Among 13 crystals that contain magnesium, we look for a bulk modulus of 31 GPa. Anything within 5 GPa will do. The bulk modulus comes from SevenNet-0 calculations in SevenNet, done for one candidate after another.

Each candidate's formation energy is known from earlier calculations. The table lists them.

| candidate | formation energy (eV/atom) |
|---|---|
| MgZnCu2O4 (P3m1) | −1.25 |
| MgZn4O5 (R3m) | −1.70 |
| MgTa2O6 (P-42_1m) | −2.88 |
| MgAlGaSe4 (I-4) | −0.90 |
| CsMgBr3 (R-3m) | −1.76 |
| Mg2Zn2CdO5 (Cm) | −1.84 |
| Ba2Ca2Li3MgZn4 (Pm) | −0.15 |
| MgAuSn (P6_3mc) | −0.39 |
| MgZnO2 (R-3m) | −2.04 |
| Mg2SiSnP4 (I-4) | −0.38 |
| Mg4TeSe3 (P3m1) | −1.15 |
| Mg2Zn3O5 (R3m) | −1.94 |
| MgCuBi (half-Heusler) | −0.12 |

Here a rule from crystals that contain magnesium helps. As the formation energy goes up, the bulk modulus mostly goes down in these crystals. We choose accordingly.

First up: MgTa2O6. We get a bulk modulus of 165 GPa.

Above the target, so the next candidate should have a higher formation energy. MgAlGaSe4, at −0.90 eV/atom, gives 34 GPa.

This crystal is the one we were looking for.